In this example, runs with PBE in the unnamed code are made at different settings of pressure until the density of GaIn2Sb2As (P3m1) lies within 0.030 g/cm³ of 5.666 g/cm³. Calculations are available only at the following settings: 0, 1.5, 3, 4.5 and 6 GPa.

At 6 GPa, the starting point, the result is 5.951 g/cm³. The value so far is too high. Since pressure raises the density, the next setting is 3 GPa, which gives 5.671 g/cm³. The target is reached within the tolerance after two runs, and the search ends here.